Picking one of the crystals of four elements by its effective electron mass

Here the question is which crystal among 12 crystals of four elements reaches an effective electron mass of 0.30 mₑ, within 0.03 mₑ. We calculate the effective electron mass candidate by candidate with PBEsol+D3 in GPAW. Before these calculations, all structures were relaxed with a different method, PBEsol.

The table below lists the band gap of every candidate, taken from earlier calculations.

```json
[
  {"candidate": "Rb2InAgF6 (Fm-3m)", "band gap (eV)": 1.52},
  {"candidate": "Zn3Cd3SeS5 (P3m1)", "band gap (eV)": 1.12},
  {"candidate": "RbCuH2O2 (C2)", "band gap (eV)": 2.28},
  {"candidate": "Cs2InAgF6 (Fm-3m)", "band gap (eV)": 1.86},
  {"candidate": "SiSn3Se4S4 (P1)", "band gap (eV)": 1.58},
  {"candidate": "Si2GeSnO8 (Cmm2)", "band gap (eV)": 2.40},
  {"candidate": "AlAgSeS (I2_12_12_1)", "band gap (eV)": 1.46},
  {"candidate": "Mg3ZnCd2Te6 (P31m)", "band gap (eV)": 1.31},
  {"candidate": "Zn2CdHgS4 (Pm)", "band gap (eV)": 0.79},
  {"candidate": "Al4Bi2SbP (I-42m)", "band gap (eV)": 0.54},
  {"candidate": "KCuH2O2 (C2)", "band gap (eV)": 2.32},
  {"candidate": "MgZnHgTe3 (Imm2)", "band gap (eV)": 0.69}
]
```

For crystals of four elements, earlier results suggest that a larger band gap mostly goes with a larger effective electron mass. This trend helps us decide which candidate to try next.

1. The calculation for AlAgSeS, our first candidate, yields 0.17 mₑ.
2. Since we are below the target, the next candidate should have a larger band gap. We choose Cs2InAgF6, whose band gap is 1.86 eV, and get 0.42 mₑ.
3. A straight line through the last two results puts the target at a band gap of about 1.67 eV. Of the candidates left, SiSn3Se4S4 is closest, at 1.58 eV. It gives 0.30 mₑ.

This is the crystal we wanted, found after three runs.